**Search over share of Cr replaced by Fe for a chosen density of Cr (bcc)**

Runs with PET-OMat-S in UPET 0.3.1 are used to find the share of Cr replaced by Fe at which Cr (bcc) reaches a density of 7.7 g/cm³. A deviation of up to 0.1 g/cm³ is accepted. Calculations are available only at 0, 25, 50, 75 and 100 %.

The starting point is 100 %. There the value is 8.1 g/cm³. The first run used an extreme setting. Its value was too high. Only settings on one side remain. The next run uses 75 %. It gives 8.0 g/cm³.

The last step brought the value closer but not close enough. The search continues to 25 %. The result is 7.7 g/cm³. The result matches the target of 7.7 g/cm³ within the tolerance. No further run is needed.